Tuning the minimum direct gap of LaYV2O8 (I-4) by biaxial strain in the (100) plane

This memo records a search for the biaxial strain in the (100) plane at which LaYV2O8 (I-4) reaches a minimum direct gap of 4.527 eV, give or take 0.006 eV. All runs use HSE06 in the unnamed plane-wave code. I did not relax the structures in this step. They had been relaxed with r2SCAN beforehand. My runs are limited to -3, -2, -1 and 0 %.

A first calculation at -2 % yields 4.460 eV.

That is too low, and one run does not tell me which direction to go, so I tried 0 % next. It gives 4.529 eV.

This is close enough to the target of 4.527 eV, and the search ends after two runs.